### Search for the biaxial strain in the (001) plane that yields a specified minimum direct gap in ZnSe (zinc blende)

Calculations with PBE0@PBE, performed in GPAW, are used to find the biaxial strain in the (001) plane that brings the minimum direct gap of ZnSe (zinc blende) to 3.13 eV within 0.01 eV. The structures used here were obtained from a previous relaxation with PBEsol. Runs are possible at 0, +0.75, +1.5 and +2.25 % only, and no other settings were considered.

The initial run is performed at +1.5 % and gives 2.99 eV. This value is too low. Since a single run does not show in which direction the setting must be changed, a second calculation is performed at 0 %, which gives 3.13 eV. At 0 %, the value of 3.13 eV meets the target of 3.13 eV, after two runs in total.